# Which of the crystals that contain potassium has the wanted Debye temperature

Which of 13 crystals that contain potassium has a Debye temperature of 122.8 K, within 20.0 K? The Debye temperature is calculated for one candidate at a time, with MACE-MPA-0 in MACE.

The volume per atom of every candidate is known from earlier calculations. Here they are.

| candidate | volume per atom (Å³) |
|---|---|
| KZr2AlO6 (Fm-3m) | 14.678 |
| KHf2AlO6 (Amm2) | 18.389 |
| KCeTiO4 (P4/nmm) | 14.505 |
| K2TaBiO6 (Fm-3m) | 14.344 |
| KBi2 (cubic Laves) | 36.828 |
| K4ZnCd3O6 (P1) | 18.398 |
| K2TaNbO6 (P4/mmm) | 13.218 |
| KBaNbPbO6 (F-43m) | 14.976 |
| K3Sr (Cu3Au type) | 68.384 |
| KLi2CuO2 (I4mm) | 13.562 |
| KLaZr2O6 (Fm-3m) | 14.528 |
| K3TaNb2O9 (Cm) | 13.511 |
| KYSn2O6 (Fm-3m) | 13.474 |

For crystals that contain potassium, earlier results help. When the volume per atom is larger, the Debye temperature is mostly lower. The choice follows this trend.

First up: KLi2CuO2, with a Debye temperature of 329.8 K.

That is too high. So a crystal with a larger volume per atom comes next: KBi2, whose volume per atom is 36.828 Å³. It gives 110.5 K.

This is within the tolerance. It is the crystal we were looking for.